Which of 9 crystals of space group P4/mmm that contain ruthenium comes to a density of states near the Fermi level of 0.333 states/eV per atom, give or take 0.020 states/eV per atom? To find out, rSCAN calculations in VASP 6.6.1 are run for one candidate at a time. Structural relaxation was done separately, with PBEsol, prior to the calculations reported here. For each candidate, the table gives the mean atomic mass, which is known in advance.

| candidate | mean atomic mass (u) |
|---|---|
| La2AlRuO6 | 50.19 |
| RuSnPb2O6 | 73.02 |
| Ga2Ru | 80.17 |
| Al2NiRu | 53.43 |
| Sr2ZrRuO6 | 46.35 |
| Hf2NiRu | 129.19 |
| Sr2FeRuO6 | 42.81 |
| TaNbRu2 | 119.00 |
| HfRuN2 | 76.89 |

Earlier results for crystals of space group P4/mmm that contain ruthenium show that those with a higher mean atomic mass mostly have a higher density of states near the Fermi level, and this guides the choice of candidates.

The first candidate is TaNbRu2, with a calculated density of states near the Fermi level of 0.814 states/eV per atom.

The value is too high, which points to a lower mean atomic mass. The next choice, Al2NiRu at 53.43 u, yields 0.329 states/eV per atom.

With this the result falls inside the tolerance, which identifies the crystal that was looked for.